Here the task is to pick, out of 14 films that contain arsenic, one whose ionisation energy is 5.22 eV, within 0.02 eV. Each candidate is run separately with AM05 in SIESTA. Structures came from an earlier relaxation with PBE. The table below lists the band gap of each candidate, as known from earlier calculations.

```
candidate          crystal structure    film  band gap (eV)
Al2GaAs2P(010)                  Imm2  18.0 Å           1.02
Ga3AlAs4(010)                     Cm  10.2 Å           0.89
Al5GaAs6(10-10)                 P31m  18.2 Å           1.35
Ga3SbAs2(11-20)                 P3m1   4.2 Å           1.41
AlGaSbAs(11-20)                  R3m   4.2 Å           1.62
Ga2InSbAs2(11-20)               P3m1   4.3 Å           1.46
Al4SbAs2P(11-20)                 R3m  10.2 Å           0.47
Ga3B2SbAs4(11-20)                R3m   3.9 Å           1.35
Ga5SbAs4(11-20)                  R3m   6.2 Å           0.34
AlGa2InAs4(11-20)                R3m   6.2 Å           0.42
Al5As3P2(11-20)                  R3m   4.0 Å           2.10
In5AsP4(11-20)                   R3m   4.2 Å           1.90
Al3AsP2(11-20)                  P3m1   7.9 Å           1.25
AlGa4As5(010)                     Cm   6.1 Å           0.37
```

Among films that contain arsenic, a larger band gap mostly goes with a higher ionisation energy, at least in earlier results. That is a useful guide here. For Al4SbAs2P(11-20), the first candidate, the calculation gives 4.82 eV. With the last result too low, Ga2InSbAs2(11-20) follows (band gap 1.46 eV, which is larger), and it gives 5.01 eV. The value falls short, so the choice falls on In5AsP4(11-20), which has a larger band gap of 1.90 eV. It gives 5.21 eV. With 5.21 eV, In5AsP4(11-20) is within range of 5.22 eV. In total it took three runs.